We search among 8 crystals of space group P4/mmm that contain platinum for one with a degree of spin polarisation near the Fermi level of 52.2 % within 1.0 %, computing one candidate at a time with PBEsol in the unnamed plane-wave code. For each candidate, the volume per atom is known from earlier calculations. The table lists these values.

```
candidate  volume per atom (Å³)
Ag2PtIr                   15.51
Fe6AgPt                   12.56
CrPt                      13.17
Mn4Co3Pt                  11.96
Fe3Pt                     12.38
FeNi6Pt                   11.15
Fe5Pd4Pt                  13.25
FePdPt2                   14.23
```

Among crystals of space group P4/mmm that contain platinum, a larger volume per atom has mostly gone together with a lower degree of spin polarisation near the Fermi level in earlier results, and the search makes use of this.

We start with Mn4Co3Pt. The calculation gives 77.1 %. To lower the result, we pick Fe5Pd4Pt, whose volume per atom is larger at 13.25 Å³. The calculation gives 52.7 %. That is within the tolerance, so the search has found its crystal.